The aim is a crystal among 12 crystals that contain bismuth whose formation energy is -1.37 eV/atom, within 0.09 eV/atom. The formation energy is obtained with SevenNet-l3i5 in SevenNet for one candidate after another. Earlier calculations provide the volume per atom of all candidates. They are listed here.

| candidate | structure | volume per atom (Å³) |
|---|---|---|
| PbBi | P4/mmm | 32.001 |
| ScRuBi2O6 | P4/mmm | 13.049 |
| Na2Ca6BiSbO12 | R-3 | 13.938 |
| CuBiTe2 | P3m1 | 33.076 |
| ThBiSe | P4/nmm | 28.667 |
| MnCoBiSb3 | Pm | 22.478 |
| Ni6Bi5Sb | R32 | 19.370 |
| CsBi2 | cubic Laves | 39.469 |
| Bi2I2NCl | P-4m2 | 28.886 |
| PdBi | NiAs type | 23.243 |
| ScBiO3 | R3c | 14.020 |
| Ba3Sr3GaBiO2 | P-4m2 | 31.375 |

Among crystals that contain bismuth, a larger volume per atom has mostly gone with a higher formation energy in earlier results. The search uses this to pick the next candidate. First, ThBiSe is calculated: -1.07 eV/atom. Too high, so the search moves to a smaller volume per atom. PdBi, with 23.243 Å³, gives -0.31 eV/atom. Contrary to the rule, PdBi leads away from the target. The volume per atom alone does not decide the outcome, and the search continues. Since the value is above the target, ScRuBi2O6 is chosen for its smaller volume per atom of 13.049 Å³. Its result is -1.41 eV/atom. The crystal matches the target of -1.37 eV/atom. The search ends after three runs.